Target: an elastic constant C44 of 92.6 GPa, within 2.0 GPa, for one of 13 crystals of space group P4/mmm that contain copper. Calculations are done one at a time with EAM in LAMMPS. Each candidate already has a calculated volume per atom. These are:

| candidate | volume per atom (Å³) |
|---|---|
| Co7Cu | 11.242 |
| CoCuAg2 | 14.580 |
| Al6CuAg | 16.128 |
| CoCu9Pt2 | 11.703 |
| Zr2CuPt | 18.001 |
| Ti2AlCu | 16.032 |
| ZrTiCu2 | 15.339 |
| NiCu6Pt | 11.634 |
| CuPt2W | 14.727 |
| CoCu5 | 11.710 |
| Fe4CoNi2Cu | 11.507 |
| Co2NiCu3 | 11.397 |
| AlCuPt6 | 14.461 |

Among crystals of space group P4/mmm that contain copper, a larger volume per atom mostly goes with a lower elastic constant C44, according to earlier results. The choice follows this.

Starting with CoCu9Pt2, the elastic constant C44 comes out at 86.4 GPa. To bring the value up, Co7Cu is chosen (volume per atom 11.242 Å³, smaller). Result: 97.3 GPa. Drawing a straight line through the two latest points gives a volume per atom of roughly 11.441 Å³. Co2NiCu3, with 11.397 Å³, is nearest and yields 98.5 GPa. Contrary to the guide, Co2NiCu3 gives a result further from the target. The search goes on with the volume per atom as a rough pointer only. Since the value is too high, a crystal with a larger volume per atom is chosen next. This is NiCu6Pt, with 11.634 Å³, and it gives 90.5 GPa. The result is below target. Next comes Fe4CoNi2Cu, whose volume per atom is smaller at 11.507 Å³, and it gives 91.5 GPa. Match found. The search ends with this crystal.